The goal is a mean nearest-neighbour distance of 2.2290 Å for Ba2SnPbO6 (Fm-3m), with a tolerance of 0.0010 Å, and the setting we vary is the biaxial strain in the (110) plane. Each run is a PBEsol calculation in VASP. Runs exist for -1.6, -0.8, 0, +0.8 and +1.6 %. Those are the only settings we can pick from.

Starting at 0 %, the result is 2.2528 Å. The current value is too high. It is known that stretching a crystal usually moves its atoms apart. Following that, the next setting is -1.6 %, with a result of 2.2285 Å. That's close enough to 2.2290 Å: -1.6 % gives 2.2285 Å, and we needed two runs.